Searching crystals of two elements for a target cohesive energy

The aim is to find, among 13 crystals of two elements, a crystal whose cohesive energy is 4.5 eV/atom within 0.1 eV/atom. We use RPA@HF in VASP 6.6.1 and calculate one candidate at a time. We took the structures as relaxed with r2SCAN+rVV10 and did not relax them again.

Below, each candidate is shown with its mean atomic mass, which is known beforehand.

| candidate | structure | mean atomic mass (u) |
|---|---|---|
| CO2 | Pbcn | 14.7 |
| BN | P-6m2 | 12.4 |
| BN | P6_3/mmc | 12.4 |
| CO2 | Cmce | 14.7 |
| PbO | P4/nmm | 111.6 |
| MoSe2 | R3m | 84.6 |
| BN | zinc blende | 12.4 |
| BP | P6_3/mmc | 20.9 |
| PbS | P4/nmm | 119.6 |
| CO2 | P4_2/mnm | 14.7 |
| BN | wurtzite | 12.4 |
| BeC2 | rutile | 11.0 |
| ZnS | Cmcm | 48.7 |

Earlier results for crystals of two elements show that those with a higher mean atomic mass mostly have a lower cohesive energy. This guides the choice of candidates. We start with CO2 (Cmce), which gives 5.2 eV/atom. The result is above the target. Next is ZnS, with a higher mean atomic mass of 48.7 u, which gives 2.5 eV/atom. A straight line through the last two results puts the target at a mean atomic mass of about 23.5 u. Of the crystals left, BP comes nearest, at 20.9 u, and gives 4.5 eV/atom. So this is the crystal that matches the target of 4.5 eV/atom, and the search ends.